GeSn3Se4S4 (single layer): finding the share of S replaced by Te that gives the wanted lattice parameter a

Here we look for a share of S replaced by Te that brings the lattice parameter a of GeSn3Se4S4 (single layer) to 7.5929 Å. The tolerance is 0.0200 Å. The runs use PBEsol in GPAW. Keep the available settings in mind. They are 0, 25, 50, 75 and 100 %, and nothing in between.

At 50 %, the first run gives 7.4726 Å.

That is too low. One run does not tell us which way to go, so we try a second setting, 75 %. It gives 7.5910 Å.

This is close enough to the target of 7.5929 Å, and we stop after two runs.